rev-vdW-DF2 calculations in VASP 6.6.1 locate the biaxial strain in the (001) plane that gives NbVO5 (Cm) a minimum direct gap of 2.019 eV, within 0.010 eV. We relax all structures with PBEsol before these calculations. We can run calculations only at -1.5, 0, +1.5 and +3 %.

At 0 %, the first run yields 1.938 eV. With the value too low and only one run done, we test +3 % to find the direction. It returns 1.765 eV.

The straight line through the two latest runs hits the target at about -1.4 %. We take -1.5 %, the nearest setting, and obtain 2.020 eV. This is close enough to 2.019 eV to meet the tolerance, so no further runs follow.